What share of Sn replaced by Si gives Ge3Sn3N8 (P-6) a band gap of 0.99 eV, within 0.10 eV? PBEsol calculations in GPAW 26.7.0 provide the answer. Calculations are available only at 0, 33.3, 66.7 and 100 %.

The first result, at 0 %, is 0.76 eV.

Too low at the end of the range: the first run leaves only one side to search. Running 66.7 % next gives 2.20 eV.

The runs at 0 % and 66.7 % lie on either side of the target. At 33.3 %, between them, the value is 1.42 eV.

Between 0 % and 33.3 % no further setting exists, although the target of 0.99 eV falls between their results. Neither is close enough. 0 % comes closest, at 0.76 eV, and a straight line through both results reaches the target at roughly 12 %.